Selection from crystals that contain scandium by refractive index

We search 11 crystals that contain scandium for one with a refractive index of 2.338 to within 0.030, computing each candidate in turn with PBEsol in the unnamed code.

The candidates and their band gap, as obtained in earlier calculations, are:

| candidate | structure | band gap (eV) |
|---|---|---|
| Sc2TaNbO8 | P2 | 3.724 |
| ScZnAlO4 | Imma | 3.379 |
| Ba2ScBiO6 | R-3 | 1.935 |
| ScBN2 | Pmc2_1 | 1.240 |
| CuScO2 | P6_3/mmc | 2.328 |
| Sc2AlIn2N5 | C2/m | 1.512 |
| ScInO3 | R3c | 2.845 |
| BaCaScTaO6 | F-43m | 3.132 |
| Y2ScCu3O6 | C2/m | 2.476 |
| ScAl2InN4 | P3m1 | 1.558 |
| ScF3 | R-3c | 6.270 |

Guided by earlier results for crystals that contain scandium, in which the refractive index is mostly lower where the band gap is larger, the search proceeds accordingly. First, CuScO2 is calculated, yielding 2.471. The value is too high. Next comes ScInO3, with a larger band gap of 2.845 eV, giving 2.198. Drawing a straight line through the last two results suggests a band gap near 2.580 eV. The nearest remaining candidate is Y2ScCu3O6 (2.476 eV), giving 2.323. This is the crystal sought, and the search ends after three runs.